For Si3Ge (P3m1), the biaxial strain in the (10-10) plane is varied until the volume per atom reaches 20.942 Å³, within 0.070 Å³. Each value comes from PBE in GPAW 26.7.0. Runs are only possible at the settings -2, -1, 0, +1 and +2 %.

The first run, at 0 %, gives 21.259 Å³.

The current result is too high, and stretching a crystal usually gives it more volume. The search therefore moves to -2 % and obtains 20.610 Å³.

A straight line through the last two runs reaches the target at about -1.0 %. The nearest available setting is -1 %, which gives 20.932 Å³.

The result lies within the tolerance, and the search ends after three runs.